Matching a required maximum zone-centre phonon frequency without LO shift within a set of crystals of space group Imm2

The aim is to find, among 14 crystals of space group Imm2, one with a maximum zone-centre phonon frequency without LO shift of 584.71 cm⁻¹ to within 30.00 cm⁻¹. I compute the maximum zone-centre phonon frequency without LO shift for one candidate at a time using PET-OMat-S in UPET. I start from the bulk modulus values of the candidates, known from earlier calculations and collected in the following table.

```json
[
  {"candidate": "AlGaInSb3", "bulk modulus (GPa)": 42.21},
  {"candidate": "Al3AsPN", "bulk modulus (GPa)": 94.59},
  {"candidate": "AlGaInP3", "bulk modulus (GPa)": 71.81},
  {"candidate": "Zn3Te2Se", "bulk modulus (GPa)": 46.55},
  {"candidate": "As3N5", "bulk modulus (GPa)": 81.61},
  {"candidate": "Ga2InSbN2", "bulk modulus (GPa)": 76.98},
  {"candidate": "Be4CdSe4S", "bulk modulus (GPa)": 68.69},
  {"candidate": "Al2InAsN2", "bulk modulus (GPa)": 98.46},
  {"candidate": "AlGaInAs3", "bulk modulus (GPa)": 57.47},
  {"candidate": "Ta2AsP", "bulk modulus (GPa)": 190.16},
  {"candidate": "MnPtTe2", "bulk modulus (GPa)": 69.74},
  {"candidate": "AlGa4AsP4", "bulk modulus (GPa)": 73.46},
  {"candidate": "ZrVN2", "bulk modulus (GPa)": 242.00},
  {"candidate": "TiWO4", "bulk modulus (GPa)": 113.59}
]
```

Among crystals of space group Imm2, a higher bulk modulus has mostly gone with a higher maximum zone-centre phonon frequency without LO shift in earlier results, and I rely on this to choose among the candidates.

AlGaInAs3 is calculated first and gives 348.16 cm⁻¹.

Since the value is too low, the next candidate should have a higher bulk modulus. I take TiWO4 (113.59 GPa), which yields 893.72 cm⁻¹.

From a linear estimate based on the last two results, I expect the target near a bulk modulus of 81.80 GPa. The nearest remaining candidate is As3N5, at 81.61 GPa, which yields 918.19 cm⁻¹.

As3N5 does not follow the rule of thumb, indicating that factors other than the bulk modulus also count. With the result above the target, I move to Be4CdSe4S, whose bulk modulus of 68.69 GPa is lower. The calculation gives 580.86 cm⁻¹.

I therefore take this crystal as the one I was looking for, since its result meets the target within the tolerance. In total I made four runs.